# Determination of the biaxial strain in its plane at which Al2BN3 (single layer) attains a specified mean nearest-neighbour distance

The aim is a mean nearest-neighbour distance of 1.5873 Å (tolerance 0.0030 Å) for Al2BN3 (single layer), to be reached by adjusting the biaxial strain in its plane. All runs are carried out with UPET 0.3.1 at the PET-MAD-S 1.6 level. Only the settings -2, -1, 0, +1 and +2 % can be used for runs.

At 0 %, a value of 1.5725 Å is obtained.

So far the value is too low. It is known that stretching a crystal usually moves its atoms apart, and the search is therefore moved to +1 %, where 1.5876 Å results. Agreement with the target within the tolerance is reached, and the search is closed, two runs having been made.